Among 11 crystals of space group P4/mmm, one is sought whose bulk modulus equals 169.11 GPa to within 8.00 GPa. Calculations with PBEsol in VASP are made for a single candidate at a time. The mean nearest-neighbour distance of each candidate is known from earlier calculations and is listed below.

\begin{tabular}{lr}
\hline
candidate & mean nearest-neighbour distance (Å) \\
\hline
CaMg2PN & 2.312 \\
Fe6CoPt & 2.461 \\
CsKBr2 & 3.474 \\
CsKF2 & 2.847 \\
CsKCl2 & 3.323 \\
MnCd2 & 2.747 \\
CoIr & 2.563 \\
Ba2ZrHfO6 & 2.253 \\
Zr2NiPd & 2.780 \\
NbAg & 2.739 \\
KLiI2 & 3.294 \\
\hline
\end{tabular}

In earlier work on crystals of space group P4/mmm, those with a larger mean nearest-neighbour distance were mostly found to have a lower bulk modulus. Candidates are picked with this in mind. KLiI2 is taken first, and its bulk modulus is 15.48 GPa. This is too low, so a crystal with a smaller mean nearest-neighbour distance comes next: NbAg, whose mean nearest-neighbour distance is 2.739 Å. It gives 166.42 GPa. That matches the target of 169.11 GPa to within tolerance, so this crystal is the one sought, found after two runs.